## Which of the films with (11-20) faces that contain tin has the wanted ionisation energy

Which of 11 films with (11-20) faces that contain tin has an ionisation energy of 4.9 eV, within 0.1 eV? We calculate the ionisation energy one candidate at a time with r2SCAN in the unnamed code. For each candidate, the band gap is known from earlier calculations:

| candidate | crystal structure | film | band gap (eV) |
|---|---|---|---|
| SnGeSiC(11-20) | R3m | 7.5 Å | 0.34 |
| ZnSnSbAs(11-20) | R3m | 8.5 Å | 0.47 |
| CdSnO3(11-20) | R-3 | 11.0 Å | 1.61 |
| Al8SiSnC4(11-20) | – | 7 Å, Sn at the surface | 0.25 |
| GeSn3C2(11-20) | P3m1 | 7.6 Å | 0.44 |
| Si2GeSn(11-20) | R3m | 6.1 Å, H-capped | 1.64 |
| SnPb3O6(11-20) | R-3 | 11.9 Å | 1.16 |
| GeSn(11-20) | P3m1 | 8.6 Å, H-capped | 0.76 |
| Li2SnN2(11-20) | P-3m1 | 4.9 Å | 0.77 |
| GeSn3(11-20) | P3m1 | 4.5 Å, H-capped | 2.53 |
| CaSnO3(11-20) | R-3 | 5.5 Å | 2.82 |

Earlier results show a trend for films with (11-20) faces that contain tin. A larger band gap usually comes with a higher ionisation energy. We choose candidates with this in mind. First candidate: CaSnO3(11-20), with 6.3 eV. Too high. Next is CdSnO3(11-20), whose band gap is smaller, at 1.61 eV. The result is 7.0 eV. The result for CdSnO3(11-20) moved away from the target, against the rule of thumb. So the band gap is not all that counts. We continue. Since the result is too high, the next candidate has a smaller band gap: Al8SiSnC4(11-20), at 0.25 eV, giving 4.3 eV. From the last two results, a straight line gives about 0.55 eV for the band gap. We take ZnSnSbAs(11-20) (0.47 eV) and get 4.9 eV. That is the crystal we were after. The search ends.